Target change in volume per atom: 1.088 %, within 0.100 %. Candidates: 14 point defects in crystals that contain tellurium. Calculated one by one, PET-OMAD-S, UPET 0.3.1.

Earlier calculations give the distance to the site's neighbours of each candidate. They are listed below.

```
candidate,crystal structure,defect,mean distance to neighbours (Å)
Cd2TeSe,R3m,14.3% N,2.1701
Sn4PbTe4S,I4/mmm,12.5% Sb,3.0923
GaIn2Te2Se,P3m1,25% Pb,3.1963
Ge2TeS,Pm,25% P,2.4590
MgHg4Te5,I-4m2,"In-doped, cell of 30 atoms",2.8249
KAlTe2,I4/mcm,"Si-doped, −2% biaxial strain in the (001) plane, cell of 32 atoms",2.5774
SnTe,rock salt,"I-doped, cell of 32 atoms",3.2590
Pb4TeSe3,Cmmm,"S-doped, cell of 32 atoms",2.9937
HfSnTe2S2,Imma,"Sb-doped, cell of 24 atoms",2.9514
Hg2TeSe,R3m,"Al-doped, cell of 28 atoms",2.5777
Ge2SnTe2Se,P3m1,"Sb-doped, cell of 24 atoms",2.9374
Ag2SnTe2Se,Cm,"Cu-doped, cell of 36 atoms",2.5239
AlCd2AgTe4,Pmm2,"Br-doped, cell of 32 atoms",3.0588
BeTe,wurtzite,"Bi-doped, cell of 36 atoms",2.4454
```

We pick using a trend seen before in point defects in crystals that contain tellurium. Those with a larger distance to the site's neighbours mostly have a larger change in volume per atom. The trend is not assumed beyond point defects in crystals that contain tellurium.

Started with Ge2TeS with 25% P. Got -2.023 %. Too low a result points to a larger distance to the site's neighbours, and Sn4PbTe4S with 12.5% Sb, at 3.0923 Å, is calculated next, yielding -0.091 %. Under target, so larger distance to the site's neighbours next. Candidate I-doped SnTe, distance to the site's neighbours 3.2590 Å. Result: 1.098 %. This is the one. We stop here.